Finding a specified bulk modulus among crystals that contain bismuth

Among 10 crystals that contain bismuth, we seek one whose bulk modulus equals 83 GPa within 4 GPa. The bulk modulus is computed with PBEsol in the unnamed plane-wave code, for a single candidate per run.

We begin from values obtained in earlier calculations. The formation energy of each candidate is shown below.

| candidate | formation energy (eV/atom) |
|---|---|
| K2TaBiO6 (P4/mmm) | -1.92 |
| SrAgBiSe3 (P2_1/m) | -0.85 |
| NaHf2BiO6 (R3) | -2.69 |
| Ba2TaBiO6 (C2/m) | -2.62 |
| In3BiS6 (P2_1/m) | -0.54 |
| In4Bi3Sb (I4mm) | 0.00 |
| CaBiAsO6 (P312) | -1.61 |
| Al2BiP (R3m) | -0.11 |
| ScAlBi2O6 (R3) | -2.14 |
| Bi2Se3 (P-3m1) | -0.37 |

Previous results for crystals that contain bismuth suggest a rule we can use here: a higher formation energy mostly comes with a lower bulk modulus. We pick candidates accordingly.

1. We start with In3BiS6 and obtain a bulk modulus of 31 GPa.
2. The value falls short of the target. A candidate with a lower formation energy is CaBiAsO6 (-1.61 eV/atom), and its result is 102 GPa.
3. We are above the target and go to a higher formation energy: the calculation for SrAgBiSe3, with a formation energy of -0.85 eV/atom, yields 44 GPa.

At this point the protocol stops. The rule we followed, together with the results collected so far, places the formation energy of the wanted crystal between -1.61 eV/atom and -0.85 eV/atom. No candidate that remains untried has a formation energy in that interval. The nearest value we obtained was 102 GPa, for CaBiAsO6.